Let us ask at what share of P replaced by As the lattice parameter a of Au4Pb2SbP3 (Cm) equals 11.95 Å, allowing a tolerance of 0.02 Å. The answer comes from calculations with PBEsol, made in VASP. We are restricted to the settings 0, 33.3, 66.7 and 100 %, since these are the only ones for which calculations can be run.

The first run, at 0 %, gives 11.61 Å. The first run used a setting at one end of the available range, and its value came out too low. Only the settings on one side of it therefore remain, and the next is 33.3 %, which gives 11.75 Å.

By a linear estimate from the two latest runs the target lies at about 81 %, so the next run is made at 66.7 %, the nearest setting available. It gives 11.77 Å. We moved the right way, though not far enough, and so continue to 100 %, which yields 11.94 Å. That is within the tolerance, and the search stops here.